## Selecting from selenium-doped crystals by maximum gap near the Fermi level

Task: among 10 selenium-doped crystals, find one whose maximum gap near the Fermi level is 1.5 eV, within 0.1 eV. Candidates are computed one after another. We use r2SCAN in the unnamed code. From earlier calculations we have the following distances to the site's neighbours.

| candidate | crystal structure | defect | mean distance to neighbours (Å) |
|---|---|---|---|
| ZnAl2O4 | spinel | Se-doped, cell of 56 atoms | 2.1641 |
| Sr2TaAlO6 | Fm-3m | Se-doped, cell of 40 atoms | 2.3914 |
| La3Au3Bi4 | I-43d | Se-doped, cell of 40 atoms | 2.9509 |
| NbGaO4 | C2/m | Se-doped, cell of 36 atoms | 2.3622 |
| Sc2GaInN4 | P3m1 | Se-doped, cell of 32 atoms | 2.5541 |
| TaGaO4 | P2/c | Se-doped, cell of 24 atoms | 2.3930 |
| LaY4N5 | R-3m | Se-doped, cell of 30 atoms | 2.7181 |
| Ba2LaRuO6 | R-3 | Se-doped, cell of 30 atoms | 2.4724 |
| SiO2 | P4_2/mnm | Se-doped, cell of 24 atoms | 1.9615 |
| Cu2SiS3 | Cmc2_1 | Se-doped, cell of 36 atoms | 2.3615 |

We limit the rule to selenium-doped crystals. For these, earlier results show that a larger distance to the site's neighbours mostly means a smaller maximum gap near the Fermi level. The next candidate is chosen accordingly.

The search begins with Se-doped LaY4N5. It gives 0.6 eV.

The value falls short of the target. We pick a smaller distance to the site's neighbours. Se-doped Ba2LaRuO6 has 2.4724 Å and yields 0.7 eV.

This is too low. So a crystal with a smaller distance to the site's neighbours comes next. That is Se-doped Cu2SiS3, with a distance to the site's neighbours of 2.3615 Å. It gives 1.5 eV.

That is the crystal we wanted. The search took three runs.